## Search over biaxial strain in the (0001) plane for the target strain normal to the plane of HgPbO3 (R32)

The goal is the biaxial strain in the (0001) plane that brings the strain normal to the plane of HgPbO3 (R32) to −2.0 %, with a tolerance of 0.3 %. The runs use PET-OMAD-S in UPET. Our setup supports runs at -2, -1, +1 and +2 % only.

The first run, at −1 %, gives 1.6 %. The value so far is too high. Since a crystal that is stretched in a plane usually gets thinner across it, the search moves to +2 %, which gives −2.2 %. This lies within the tolerance of the target, so the search ends here. Between the runs, exactly −2.0 % corresponds to about +1.84 % by interpolation.